Calculations with PET-OMat-S (UPET 0.3.1) are used to find the thickness of a film with (10-10) faces that brings the surface energy of AlAs (wurtzite) to 0.618 J/m², within 0.004 J/m². Calculations are available only at the following settings: 3.4, 6.9, 10.3 and 13.8 Å.

The search starts at 3.4 Å, giving 0.527 J/m². With the first result, obtained at the end of the range, lying below the target, the remaining candidates all lie on one side. 6.9 Å follows and yields 0.620 J/m². As this is within tolerance of the target value, no further runs are needed.